**Which biaxial strain in the (111) plane gives AlN (rock salt) the wanted volume per atom**

For AlN (rock salt), the biaxial strain in the (111) plane is varied until the volume per atom reaches 8.15 Å³, within 0.02 Å³. Each value comes from PBE+D2 in Quantum ESPRESSO. Settings available for runs: -1.6, -0.8, 0, +0.8 and +1.6 %. Intermediate values are not covered.

We start at −1.6 % and obtain 8.04 Å³. The value so far is too low. Since stretching a crystal usually gives it more volume, the next setting is 0 %, which gives 8.29 Å³. A straight line through the two latest runs hits the target near −0.90 %, so the next run is at −0.8 %. It gives 8.16 Å³. This matches the target of 8.15 Å³ within tolerance. The search stops after three runs.